**A survey of crystals with the cubic Laves structure in search of a wanted shear modulus**

The question here is which of 8 crystals with the cubic Laves structure has a shear modulus of 59.26 GPa, within 2.00 GPa. The shear modulus is calculated with PET-OMAD-S in UPET, one candidate at a time. We begin from the volume per atom of each candidate, known from earlier calculations and shown in the table below.

```
candidate  volume per atom (Å³)
LuAl2                    18.817
SrAl2                    22.908
MgAl2                    18.558
YRh2                     17.149
CsSb2                    32.825
CaAl2                    20.897
YAl2                     19.770
MgW2                     17.684
```

Earlier results for crystals with the cubic Laves structure show that those with a larger volume per atom mostly have a lower shear modulus. This guides the choice of the next candidate.

Starting with CaAl2, we obtain 36.46 GPa.

The result is too low. Following the rule of thumb, we pick MgW2, which has a smaller volume per atom of 17.684 Å³, and obtain 84.59 GPa.

A straight line through the last two results puts the target at a volume per atom of about 19.375 Å³. Of the remaining candidates, YAl2 comes nearest with 19.770 Å³, and it gives 55.86 GPa.

From a linear estimate based on the last two candidates, a volume per atom of about 19.523 Å³ should meet the target. The nearest remaining crystal is LuAl2, with 18.817 Å³, and its result is 57.87 GPa.

This is the crystal that was sought, so the search ends here.